# The minimum direct gap of LuTa3O9 (P2_1/m) as a function of biaxial strain in the (100) plane

I sought the biaxial strain in the (100) plane at which the minimum direct gap of LuTa3O9 (P2_1/m) comes to 5.49 eV with a tolerance of 0.01 eV, running HSE06@PBE calculations in GPAW at several settings. I did not relax the structures with the method used for the properties but beforehand, with r2SCAN. The available data are limited to the settings -2.25, -1.5, -0.75 and 0 %.

The first run, at 0 %, gives 5.45 eV. I began at one end of the range of settings, and the result there was too low. All remaining candidates lie on the opposite side, so the second run uses −1.5 %. It gives 5.53 eV. A straight line through the last two runs reaches the target at about −0.75 %. The nearest available setting is −0.75 %, and there I obtain 5.49 eV. The result falls within the tolerance, and three runs were enough to reach it.